Problem: which of 10 crystals that contain gallium has a band gap of 1.280 eV, within 0.080 eV? The band gap is calculated with r2SCAN in VASP 6.6.1, one candidate at a time. All structures come from an earlier relaxation with LDA, a different method.

Each candidate's mean atomic mass is listed here:

```
candidate           mean atomic mass (u)
GaIn2AsP2 (Imm2)                    72.7
GaIn3O6 (R3)                        51.0
Ga7InP8 (P3m1)                      53.2
GaIn2As3 (Imm2)                     87.4
Sc4GaCuO8 (F-43m)                   31.5
Ga3In2AuAs6 (P3m1)                  90.4
Ga3In2AuBi6 (P3m1)                 157.5
Ga3In2AuSb6 (P3m1)                 113.9
ScAl2GaP4 (Pm)                      36.6
Ga2In2As3P (R3m)                    78.1
```

Among crystals that contain gallium, a higher mean atomic mass has mostly gone with a smaller band gap in earlier results, so the search uses this as a guide.

Starting with ScAl2GaP4, the result is 1.918 eV.

To bring the value down, GaIn2AsP2 is taken next, since its mean atomic mass is higher (72.7 u). The result is 1.194 eV.

Too low. Next is Ga7InP8, chosen for its lower mean atomic mass of 53.2 u, and it gives 1.331 eV.

Since this result meets the target within the tolerance, this crystal is the answer.